We sought which of 9 crystals that contain iron has a net spin moment per atom of 1.17 μB, within 0.06 μB, calculating the net spin moment per atom one candidate at a time with PBEsol in SIESTA.

From earlier calculations, the density of states near the Fermi level is available for all candidates. These values are listed below.

| candidate | DOS within 0.2 eV of the Fermi level (states/eV per atom) |
|---|---|
| MnFeNiPd (Pmmm) | 1.0 |
| Ti2MnAl2FePt2 (P-4m2) | 0.3 |
| Fe2O3 (R-3c) | 0.8 |
| FeRu2Sn (Heusler) | 0.6 |
| FeCo2Pd (Pmm2) | 0.9 |
| AlFe2Mo (Heusler) | 0.9 |
| FeNi2Pt (Pmma) | 0.7 |
| MnFeCo3Ni3 (P4mm) | 1.2 |
| FePt3 (R-3m) | 1.0 |

Since earlier results for crystals that contain iron show that a higher density of states near the Fermi level mostly goes with a larger net spin moment per atom, the candidates are chosen with this in mind.

A first calculation for FeRu2Sn gives 1.02 μB. Being too low, this led us to a candidate with a higher density of states near the Fermi level, namely FeNi2Pt (0.7 states/eV per atom), for which the calculation gives 1.20 μB. With this result, the search has found the crystal it was looking for, after two runs.